# Finding the biaxial strain in the (100) plane at which Ga2Fe6C (P4/mmm) reaches a target volume per atom

At what biaxial strain in the (100) plane does Ga2Fe6C (P4/mmm) reach a volume per atom of 10.73 Å³, within 0.03 Å³? Calculations with PBEsol in GPAW can answer that, as follows. Of all the settings one might want, only -3.6, -2.4, -1.2 and 0 % can actually be computed.

Starting at 0 %, the calculation gives 10.98 Å³. The value so far is too high. Since stretching a crystal usually gives it more volume, the next setting to try is -2.4 %, which gives 10.66 Å³. Going between -2.4 % and 0 %, where the target must lie, the run at -1.2 % gives 10.82 Å³. No setting hits the target. The target of 10.73 Å³ lies between the results for -2.4 % and -1.2 %, which are neighbouring settings, but neither result is within tolerance. The closest is -2.4 %, with 10.66 Å³. A straight line between the two results reaches the target at about -1.9 %.